Finding the pressure that gives GaInAs2 (P-4m2) the wanted mean nearest-neighbour distance

This entry searches for the pressure at which the mean nearest-neighbour distance of GaInAs2 (P-4m2) is 2.4997 Å, allowing 0.0030 Å. PBEsol calculations in GPAW supply the values. The setup allows runs at 0, 1.5, 3, 4.5 and 6 GPa, with no settings in between or beyond these.

First run: at 0 GPa, the value is 2.5190 Å. The value so far is too high. Since pressure usually brings the atoms closer together, the next run moves to 1.5 GPa, which gives 2.4997 Å. The result is within the tolerance, so no further runs are needed. The search took two runs in total.